We searched 16 crystals of space group C2 for one with a formation energy of -2.4813 eV/atom, within 0.1000 eV/atom. Each candidate was calculated in turn with PBEsol in VASP. For each candidate, the volume per atom is known from earlier calculations, as shown in the following table.

```
candidate     volume per atom (Å³)
Ge2SnO6                     14.679
In4Cu3AgS8                  21.521
Nb2Pb3O8                    15.713
TiNbSi3Ge                   14.482
ZrTi5C2N2                   11.865
In4N3F3                     14.037
ZnSiSbAs                    24.152
Hf3Si3As8                   21.471
Ga3In5Se8                   25.416
Si2GePbO8                   15.168
HfMoO5                      12.148
Na2TaNbO6                   13.519
Ga2In3Sb5                   32.082
Al4GaSb2AsP2                24.150
Ti4GeSnO12                  17.755
Ni4WMo3O16                  10.282
```

We guided the choice by a trend seen in earlier results for crystals of space group C2. Those with a larger volume per atom mostly show a higher formation energy.

The first candidate is Ga3In5Se8. Its formation energy is -0.4032 eV/atom. The result exceeds the target. HfMoO5, with its smaller volume per atom of 12.148 Å³, gives -2.6458 eV/atom. A linear estimate places the target near a volume per atom of 13.121 Å³. The closest remaining candidate is Na2TaNbO6, with 13.519 Å³, which gives -2.6098 eV/atom. The linear estimate for the volume per atom is 18.413 Å³. Among those left, Ti4GeSnO12 is closest, at 17.755 Å³. Its value is -2.5314 eV/atom. The result lies within the tolerance. This crystal is the one sought for a target of -2.4813 eV/atom, found after four runs.